## Si3SnO8 (Pmmm): adjusting share of Si replaced by Ge to reach a chosen formation energy

At which share of Si replaced by Ge does the formation energy of Si3SnO8 (Pmmm) come to -2.3779 eV/atom, within 0.0300 eV/atom? We answer this with MACE-MPA-0 runs in MACE. The only settings we can calculate are 0, 33.3, 66.7 and 100 %.

At 33.3 % the calculation returns -2.1347 eV/atom. Too high so far, and the direction is unclear from a single run. We add a run at 0 %: -2.3857 eV/atom. The result falls within the tolerance, and the search ends.